### Matching a desired density within a set of crystals of space group Imm2

This search goes through 15 crystals of space group Imm2 to find one with a density of 5.63 g/cm³ within 0.30 g/cm³. The calculations use PBEsol in Quantum ESPRESSO, one crystal at a time.

For all candidates, the mean atomic mass is known in advance. The values are as follows.

| candidate | mean atomic mass (u) |
|---|---|
| Al2InAsP2 | 50.94 |
| Zr2HfTiO8 | 44.73 |
| GaIn4Bi2P3 | 103.99 |
| Cs2TiBr2Cl4 | 68.37 |
| CdHg2Se3 | 125.08 |
| TiNbO4 | 34.13 |
| Hf3Ti2Nb2C7 | 64.36 |
| CoNiPt | 104.24 |
| MnPtTe2 | 126.30 |
| In5P3N2 | 69.50 |
| TiWAs2 | 95.39 |
| TiMoN2 | 42.96 |
| ZrHf4C4N | 86.72 |
| Al3AsPN | 33.47 |
| Cd2HgS3 | 86.93 |

For crystals of space group Imm2, previous results indicate that the density is mostly higher where the mean atomic mass is higher. This trend is used to choose candidates.

Starting with Al2InAsP2, we obtain a density of 3.73 g/cm³.

To bring the value up, we go to a higher mean atomic mass. The candidate Cs2TiBr2Cl4, at 68.37 u, gives 3.68 g/cm³.

The step to Cs2TiBr2Cl4 increased the distance to the target. Clearly the mean atomic mass does not account for everything, so we continue. Since the value is too low, the next candidate is ZrHf4C4N, with a higher mean atomic mass of 86.72 u. Its result is 11.82 g/cm³.

From a linear estimate through the last two results, the target lies near a mean atomic mass of 72.77 u. The closest remaining candidate is In5P3N2, at 69.50 u, which gives 5.53 g/cm³.

This crystal therefore meets the requirement, which completes the search.